For GaAlAs2 (R3m), the strain along [0001] under uniaxial stress is varied until the mean nearest-neighbour distance reaches 2.4515 Å, within 0.0009 Å. Each value comes from GFN1-xTB in tblite 0.8.0. Only the settings 0, +1.2, +2.4 and +3.6 % are available for runs.

The search begins at 0 %, with a result of 2.4384 Å.

The value so far is too low. Since stretching a crystal usually moves its atoms apart, the next setting is +2.4 %, which gives 2.4514 Å. This matches the target of 2.4515 Å within tolerance. The search stops after two runs.